For Ba3ZnP2S (P4/mmm), the pressure is sought at which the volume per atom equals 31.41 Å³ to within 0.06 Å³. The calculations use PBE+D3(BJ) in SIESTA. Runs can be carried out at the following settings only: 0, 0.5, 1 and 1.5 GPa.

A first run is made at 0 GPa. It gives 32.61 Å³.

It is known that pressure lowers the volume per atom. With the current value too high, this points to 1 GPa as the next setting, which gives 31.82 Å³.

The last two runs, joined by a straight line, point to about 1.52 GPa. At 1.5 GPa, the nearest setting available, the result is 31.44 Å³.

The target is 31.41 Å³, and this result falls within the tolerance. The search ends after three runs.